We look among 17 crystals that contain calcium for one with a minimum direct gap of 2.79 eV, within 0.10 eV. The minimum direct gap is calculated for one candidate at a time, with LDA in CP2K.

Earlier calculations give the volume per atom of each candidate:

```
candidate     structure  volume per atom (Å³)
Ca2Ge      antifluorite                29.559
Ca3ZnO4            Imm2                14.568
CaO           rock salt                13.244
CaZr2PbO6        P4/mmm                13.618
CaTi2PbO6          P4mm                11.606
Ca3MgC4N8          R-3m                12.980
CaIn2O4          spinel                14.021
CaInAsO          P6_3mc                20.350
Ca2PI              R-3m                27.761
CaZn2CdO4          P3m1                13.809
Ca2BrN             R-3m                19.290
Ca2IBr3           P-6m2                39.265
Ca6As3P            R-3m                30.151
Ca3PCl3           Pm-3m                24.686
CaTiSiO5           C2/c                11.107
Ca3PN             Pm-3m                19.925
Ca3ZnO4            R-3m                12.139
```

For crystals that contain calcium, volume per atom and minimum direct gap mostly move in opposite directions in earlier results. A larger volume per atom therefore suggests a smaller minimum direct gap.

The first candidate is Ca6As3P. Its minimum direct gap comes out at 0.74 eV. Since this is too low, a crystal with a smaller volume per atom is taken next: Ca3ZnO4 (Imm2), with a volume per atom of 14.568 Å³, which gives 2.28 eV. Since the value is too low, we try CaTiSiO5. Its volume per atom of 11.107 Å³ is smaller. The result is 3.16 eV. A straight line through the last two results puts the target at a volume per atom of about 12.562 Å³. Of the remaining candidates, Ca3MgC4N8 comes nearest, at 12.980 Å³. It gives 3.64 eV. Ca3MgC4N8 breaks the rule of thumb. Its result lies further from the target. Other factors besides volume per atom matter. The search continues. Since the value is too high, we try CaIn2O4. Its volume per atom of 14.021 Å³ is larger. The result is 2.03 eV. Below the target, the search moves to a smaller volume per atom and takes CaZr2PbO6 (13.618 Å³). This gives 2.80 eV. This is the crystal sought. In total, six runs were made.